The aim is to find the pressure at which the lattice parameter c of Ru (hcp) reaches 4.246 Å, within 0.002 Å. Calculations with PBEsol in SIESTA answer this. Only the settings 0, 2.5, 5, 7.5 and 10 GPa were available for the runs.

We begin at 2.5 GPa. The result is 4.249 Å.

The value obtained so far is too high. Since pressure usually shortens the lattice parameters, the search moves to 7.5 GPa. This run gives 4.232 Å.

The results at 2.5 GPa and 7.5 GPa bracket the target. So 5 GPa, which lies in between, is tried next. The result is 4.240 Å.

Between 2.5 GPa and 5 GPa there is no further setting to try. The target of 4.246 Å falls between their results, yet neither is close enough. Of the two, 2.5 GPa comes closest with 4.249 Å. A straight line through both results crosses the target at roughly 3.3 GPa.

Each run mentioned so far appears in the table below. Rows follow the order in which the runs were made.

| pressure (GPa) | c (Å) |
|---|---|
| 2.5 | 4.249 |
| 7.5 | 4.232 |
| 5 | 4.240 |